### Searching crystals that contain palladium for a chosen Grüneisen parameter

The goal was to find, among 14 crystals that contain palladium, a crystal with a Grüneisen parameter of 1.760, give or take 0.030. Candidates were calculated one by one with PBEsol in VASP 6.6.1.

Below are the candidates together with their bulk modulus, as found in earlier calculations.

| candidate | structure | bulk modulus (GPa) |
|---|---|---|
| PdSb | NiAs type | 122.95 |
| InPd3 | Cu3Au type | 173.56 |
| Hg2Pd | P4/mmm | 87.72 |
| ScInPd2 | Heusler | 136.58 |
| Sc2NiPd | Heusler | 121.78 |
| Pd3Rh | Cu3Au type | 225.73 |
| Li2PdSb | F-43m | 76.22 |
| LiPd | CsCl type | 86.70 |
| HfPdRuSi2 | I-4m2 | 202.30 |
| LaPd3 | Cu3Au type | 131.24 |
| LaPd | Cmcm | 75.15 |
| MgPdF6 | R-3 | 35.44 |
| ZrPdSi | half-Heusler | 152.72 |
| PdTe | NiAs type | 116.51 |

For crystals that contain palladium, earlier results suggested that a higher bulk modulus usually meant a larger Grüneisen parameter, so the search followed that lead.

PdTe was calculated first. Its Grüneisen parameter came to 2.236. The value was too high, pointing to a lower bulk modulus. The next candidate, Li2PdSb with 76.22 GPa, gave 1.740. This crystal met the target, and the search ended there.